## Finding the biaxial strain in the (010) plane that gives CsCdI2Cl (Pmmm) a wanted minimum direct gap

Our aim is to tune the biaxial strain in the (010) plane until the minimum direct gap of CsCdI2Cl (Pmmm) equals 2.57 eV within 0.01 eV, with every step computed using HSE06@PBE in GPAW. The structures used here were not relaxed with the same method but had been relaxed beforehand with PBE. In answering it, we can draw only on calculations at -1, -0.5, 0, +0.5 and +1 %, the settings at which runs are possible.

A first calculation at +1 % returns 2.62 eV. With the first setting at the end of the range giving a value that is too high, there is only one direction left in which to look. The search therefore continues with 0 %, which yields 2.57 eV. With this result inside the tolerance, the search stops, having taken two runs in total.